Determination of the strain along [111] under uniaxial stress at which InSb (zinc blende) attains a specified uniaxial stress

This entry documents a search for the strain along [111] under uniaxial stress at which InSb (zinc blende) attains a uniaxial stress of -0.70 GPa (tolerance 0.07 GPa), using r2SCAN+rVV10 in VASP. Results exist for the settings -1, -0.5, +0.5 and +1 % only. Intermediate settings were not computed.

The search begins at +1 %, where the result is 0.70 GPa. As more stretching needs more tensile stress, and the value obtained so far was too high, the search continued with -0.5 %. The result was -0.35 GPa.

From the last two points, a linear estimate puts the target at roughly -1.00 %. The nearest setting is -1 %, where the result is -0.71 GPa. With this result the target of -0.70 GPa is met within the tolerance, and the search ends.